# Tuning the Fermi velocity of LiTiO2 (R-3m) by strain along [1-100] under uniaxial stress

We search for the strain along [1-100] under uniaxial stress that brings the Fermi velocity of LiTiO2 (R-3m) to 3.89 ×10⁵ m/s, with a tolerance of 0.02 ×10⁵ m/s. Each run uses PBE in SIESTA 5.4.2. Only the settings -1.6, -0.8, 0, +0.8 and +1.6 % are available for runs.

A first run at 0 % returns 4.14 ×10⁵ m/s. Since the value is too high and the direction is unknown, we try -1.6 %. This gives 4.27 ×10⁵ m/s. The wrong direction was taken. On the other side, at +0.8 %, the result is 4.04 ×10⁵ m/s. A straight line through the last two runs reaches the target at about +2.37 %. The nearest available setting is +1.6 %, which gives 3.90 ×10⁵ m/s. The deviation from the target of 3.89 ×10⁵ m/s is within the tolerance, so no further runs are needed.